Here we want to know what share of Ga replaced by Al brings the volume per atom of Ga3As2P (P3m1) to 22.01 Å³, within a tolerance of 0.01 Å³. Each step is a calculation with PBEsol using VASP. In this tutorial, the only settings we can run are 0, 33.3, 66.7, 77.8 and 100 %.

The first calculation, at 0 %, gives 21.76 Å³. At this point the search has one direction open: the first run used an end setting and its value was too low. So 66.7 % is next, and it gives 21.98 Å³. From the last two runs, a linear estimate puts the target at roughly 76 %. We take 77.8 %, the nearest available setting, and obtain 22.01 Å³. We are now within the tolerance, which ends the search after three runs.